**Step by step: screening crystals that contain carbon for their density**

Using PET-OMAD-S in UPET 0.3.1, we calculate the density of one candidate at a time, looking among 12 crystals that contain carbon for one that gives 5.4 g/cm³ within 0.3 g/cm³. The table below gives the mean atomic mass of each candidate, which we know beforehand.

\begin{tabular}{lr}
\hline
candidate & mean atomic mass (u) \\
\hline
Ti2VC3 (P-3m1) & 30 \\
Ge2C (P3m1) & 52 \\
ZrTa2C3 (P2/m) & 82 \\
TaNbCN (R-3m) & 75 \\
Si3Pb2C5 (R3m) & 56 \\
Zr8Mo4CN3 (P-3m1) & 73 \\
Ta4NbWC2N4 (Imm2) & 90 \\
Nb3CN2 (Amm2) & 53 \\
Zr3TaC4 (Pm-3m) & 63 \\
TiTa2VC4 (P2/m) & 64 \\
Cd3Pb3B2C2 (P-6m2) & 100 \\
RbBC7 (Amm2) & 20 \\
\hline
\end{tabular}

A useful pattern from earlier results: among crystals that contain carbon, a higher mean atomic mass mostly comes with a higher density. We will use this as a guide. To begin, we take Zr8Mo4CN3, which gives 7.8 g/cm³. The result is above the target. Following the rule of thumb, we move to a lower mean atomic mass and choose Si3Pb2C5 (56 u), which gives 7.0 g/cm³. From a linear estimate through the last two points, the target lay near a mean atomic mass of 22 u. The nearest candidate left was RbBC7, with 20 u. Its result was 2.4 g/cm³. If the mean atomic mass and the result were linked by a straight line, the target would sit at about 43 u. We choose Ge2C, whose mean atomic mass of 52 u is closest, and get 5.8 g/cm³. We are above the target, so we go to Ti2VC3, whose mean atomic mass of 30 u is lower. This gives 5.3 g/cm³. This lies within the tolerance, so the search ends with this crystal.